Using MACE-MPA-0 in MACE, I look for the share of Ti replaced by Hf at which Y4Ti3SnO14 (R-3m) reaches a formation energy of −3.290 eV/atom, within 0.009 eV/atom. Runs are available at 0, 33.3, 66.7 and 100 % and at no other settings.

The first run, at 100 %, gives −3.476 eV/atom. My first run used the setting at one end of the range, and its result came out too low. That leaves only settings on one side, so I ran 66.7 % next, which gives −3.414 eV/atom.

A straight line through the last two runs reaches the target at about 0 %. The nearest available setting is 0 %, which gives −3.294 eV/atom. This meets the target within the tolerance, which ends the search after three runs.